### Searching crystals that contain gold for a target mean nearest-neighbour distance

The question here is which of 16 crystals that contain gold has a mean nearest-neighbour distance of 2.6016 Å, within 0.0300 Å. The mean nearest-neighbour distance is calculated with PET-OMAD-S in UPET, one candidate at a time.

The following table lists the known mean atomic mass of each candidate.

\begin{tabular}{lr}
\hline
candidate & mean atomic mass (u) \\
\hline
TiInAu (half-Heusler) & 119.89 \\
Zn3Cu7Au2 (P321) & 86.24 \\
K2Zr2Au2PN3 (Fmm2) & 72.76 \\
YAu2 (I4/mmm) & 160.95 \\
Na5AuSO2 (P4/mmm) & 41.78 \\
GaAuSnS4 (I-4) & 73.38 \\
Cs2AuPBr6 (P4/mmm) & 97.32 \\
Ag3Au3Sn2 (P-6m2) & 143.99 \\
Lu2Au2GeSn (P3m1) & 155.87 \\
Au2Ge2Te5 (P-3m1) & 130.80 \\
HfGaAu (P-6m2) & 148.39 \\
InCu6AuS4 (R-3) & 68.44 \\
CuAu2Sn (P4mm) & 144.05 \\
InAuP2 (R3m) & 93.43 \\
In8CdAu (C222) & 122.79 \\
AuW3 (Fm-3m) & 187.12 \\
\hline
\end{tabular}

For crystals that contain gold, earlier results suggest that a higher mean atomic mass usually comes with a larger mean nearest-neighbour distance, and the search follows this.

We start with TiInAu. Its mean nearest-neighbour distance is 2.7058 Å. The value is too high, which points to a lower mean atomic mass. The next choice, Cs2AuPBr6 at 97.32 u, yields 2.8086 Å. Cs2AuPBr6 moves the result away from the target, against what its mean atomic mass would suggest. The search continues with this in mind. Since the result exceeds the target, the next choice is InCu6AuS4, whose mean atomic mass of 68.44 u is lower. It yields 2.4080 Å. A linear estimate from the last two results points to a mean atomic mass of about 82.40 u. The closest candidate left is Zn3Cu7Au2, at 86.24 u. It gives 2.5847 Å. This is the crystal we were looking for, and the search ends here.